Finding the share of In replaced by Al that gives InP (zinc blende) a prescribed volume per atom

Calculations with MACE-MPA-0 in MACE are used to determine the share of In replaced by Al at which the volume per atom of InP (zinc blende) equals 23.42 Å³, within 0.30 Å³. The settings at which a calculation may be performed are restricted to 0, 25, 50, 75 and 100 %.

The first run, at 100 %, gives 20.68 Å³. The first run was made at the extreme setting, and the value obtained is too low. Only settings on one side remain, so 50 % is taken next. It gives 23.49 Å³. Since this lies within the tolerance, no further run is needed.